### Strain along [100] under uniaxial stress as a means of setting the volume per atom of GaInP2 (Pmn2_1)

At what strain along [100] under uniaxial stress does the volume per atom of GaInP2 (Pmn2_1) reach 23.131 Å³, within 0.020 Å³? We answer this with MACE-MPA-0+D3(BJ) calculations in MACE 0.3.16. Runs are limited to -2, -1, 0, +1 and +2 %, and no intermediate settings are available.

A first calculation is made at 0 % and gives 23.023 Å³. Physically, stretching a crystal usually gives it more volume. As the value so far is too low, the next run was made with +2 %, which yields 23.223 Å³. The last two results define a straight line that meets the target at about +1.1 %. At +1 %, the nearest setting available, the value is 23.125 Å³. The target value is thus reached within the tolerance, and the search ends at this point.